**Identifying a crystal with a specified density among crystals that contain tungsten**

The aim is to find which of 13 crystals that contain tungsten has a density of 4.732 g/cm³, within 0.500 g/cm³. The density is calculated for one candidate at a time with PET-OMat-S in UPET 0.3.1.

Each candidate is listed below with its known mean atomic mass.

```
candidate,structure,mean atomic mass (u)
ZrWN,P3m1,96
CoPdPtW,Pmmm,136
ZrWSn2S8,C2/m,64
TaW5,P2/m,183
ZrW3N4,P3m1,87
W3MoB8,P3m1,61
PdWS4,Imma,70
CrWN2,R3,66
NbWSi4,Amm2,65
Ni2CuW,Heusler,91
Ta2PtW,P4/mmm,185
NbAl10W,R-3,46
W2P3N,Cm,79
```

Earlier results for crystals that contain tungsten show that those with a higher mean atomic mass mostly have a higher density. This was used to guide the choice.

Starting with Ni2CuW, the calculated density is 12.342 g/cm³.

The result is too high, so a crystal with a lower mean atomic mass is chosen next: NbAl10W, with 46 u. It gives 4.768 g/cm³.

Since the result agrees with 4.732 g/cm³, this crystal is the one that was looked for.